# Determination of the pressure at which ScTaO4 (Cmc2_1) attains a target lattice parameter a

The question addressed was at which pressure the lattice parameter a of ScTaO4 (Cmc2_1) attains 3.715 Å, within 0.001 Å. It was answered by SevenNet-l3i5 calculations performed with SevenNet 0.13.0. The accessible settings are restricted to 0, 5, 10 and 15 GPa, and no runs are possible at any other value.

The first run, at 0 GPa, gave 3.735 Å.

So far the result is too high. It is known that pressure usually shortens the lattice parameters. Accordingly, 5 GPa is chosen as the next setting, and 3.724 Å is obtained.

A straight line through the last two runs reaches the target at about 9.1 GPa. The nearest available setting, 10 GPa, was used next and gave 3.718 Å.

Although the change was in the right direction, it was insufficient. A run at 15 GPa, further on, yielded 3.713 Å.

Between 10 GPa and 15 GPa, which are neighbours among the available settings, the target of 3.715 Å is passed, but neither of their results falls within the tolerance. The result closest to the target is that of 15 GPa, with 3.713 Å. By a straight line between the two results, the target would be reached at about 13.0 GPa.